### Mean nearest-neighbour distance of CaLaPd4Ge4 (C2/m) as a function of strain along [010] under uniaxial stress

PBEsol calculations with GPAW 26.7.0 locate the strain along [010] under uniaxial stress giving CaLaPd4Ge4 (C2/m) a mean nearest-neighbour distance of 2.625 Å (tolerance 0.001 Å). The accessible settings are restricted to -1.5, 0, +1.5 and +3 %.

At 0 %, the result is 2.620 Å. This is too low, and one run does not show the direction, so a second run follows at −1.5 %. It gives 2.626 Å. This is within tolerance, and the search ends. By interpolation, the value 2.625 Å itself corresponds to about −1.25 %.